Calculations with PET-OMat-S in UPET serve to find the thickness of a film with (001) faces at which the mean nearest-neighbour distance of TiCoSi (Pnma) equals 2.355 Å within 0.003 Å. No settings other than 3.4, 6.9, 10.3 and 13.8 Å were accessible to the calculations.

The first run, at 13.8 Å, gives 2.372 Å. The first run, at the extreme end of the available settings, gives a value above the target, so only the settings on one side remain. The next is 10.3 Å, which gives 2.366 Å.

Since the last step fell short in the right direction, the next run goes on to 6.9 Å and gives 2.356 Å. The search thus ends after three runs, the target of 2.355 Å being met within the tolerance.